The question is which biaxial strain in the (0001) plane brings the mean nearest-neighbour distance of Ti (hcp) to 2.8500 Å within 0.0010 Å. It is answered by runs with PBEsol in the unnamed code. The available settings are limited to -1.5, 0, +1.5 and +3 %.

The search starts at 0 %. The result is 2.8411 Å. This is below the target. To learn which way to go, a second run is made at +3 %. It gives 2.8270 Å.

A linear estimate from the last two runs puts the target at about −1.9 %. The closest setting on offer is −1.5 %. It gives 2.8499 Å. This is within the tolerance of the target. The search ends with three runs in total.